Sought is a crystal among 9 crystals of space group P-43m whose effective hole mass lies within 0.010 mₑ of 0.325 mₑ. Calculations use PBE in VASP 6.6.1, one candidate after another. Earlier calculations give the following values of minimum direct gap for the candidates.

| candidate | minimum direct gap (eV) |
|---|---|
| ZnCd3S4 | 1.201 |
| NbAu3Se4 | 0.965 |
| Si3As4 | 0.568 |
| GaB3P4 | 0.402 |
| CuAg3I4 | 1.105 |
| Mg4HfN4 | 2.645 |
| SiC7 | 2.896 |
| AlIn3P4 | 1.066 |
| Si5Sn3 | 0.649 |

Guide for the choice: in earlier results for crystals of space group P-43m, the effective hole mass is mostly larger where the minimum direct gap is larger.

The search begins with Mg4HfN4, which gives 1.237 mₑ. The result lies above the target, so GaB3P4, whose minimum direct gap is smaller at 0.402 eV, is tried. It gives 0.249 mₑ. The straight line through the last two points meets the target at a minimum direct gap near 0.575 eV. The candidate closest to this is Si3As4 (0.568 eV): 0.331 mₑ. Since this result meets the target within the tolerance, this crystal is the answer.